Setting the mean nearest-neighbour distance of Ti2MoN3 (P-3m1) by pressure

The aim here is to find the pressure at which Ti2MoN3 (P-3m1) has a mean nearest-neighbour distance of 2.104 Å, give or take 0.001 Å. Each run uses PBEsol in VASP 6.6.1. For this, the options are 0, 1.5, 3 and 4.5 GPa, with nothing outside that list.

At 3 GPa, the first result is 2.098 Å.

So far the result is too low, and pressure usually brings the atoms closer together. That points to 1.5 GPa, and the run there gives 2.101 Å.

A linear estimate from the last two runs points to about 0.0 GPa. The closest setting we can use is 0 GPa, and it gives 2.104 Å.

This is close enough to 2.104 Å, and the search ends.